The pressure at which the minimum direct gap of SrTiN2 (P4/nmm) attains 0.60 eV, to within 0.01 eV, is to be determined. For this purpose, calculations are carried out with PBEsol using SIESTA. The settings open to calculation are restricted to 0, 5, 10, 15 and 20 GPa.

A first calculation is made at 15 GPa, giving 0.53 eV. This falls short of the target, but one run alone does not reveal how the value responds to the setting. A second run at 20 GPa gives 0.48 eV. A straight line through the last two runs reaches the target at about 8.0 GPa. The nearest available setting is 10 GPa, which gives 0.58 eV. The change was in the right sense but insufficient. A run further on, at 5 GPa, follows and yields 0.63 eV. The target of 0.60 eV lies between the results for the neighbouring settings 5 GPa and 10 GPa, but neither result falls within the tolerance. The closest is obtained at 10 GPa, with 0.58 eV. A linear interpolation between the two results reaches the target at about 8.0 GPa.

The complete set of runs discussed above is given in the table that follows, arranged in the order of execution.

```json
[
  {"pressure (GPa)": 15, "minimum direct gap (eV)": 0.53},
  {"pressure (GPa)": 20, "minimum direct gap (eV)": 0.48},
  {"pressure (GPa)": 10, "minimum direct gap (eV)": 0.58},
  {"pressure (GPa)": 5, "minimum direct gap (eV)": 0.63}
]
```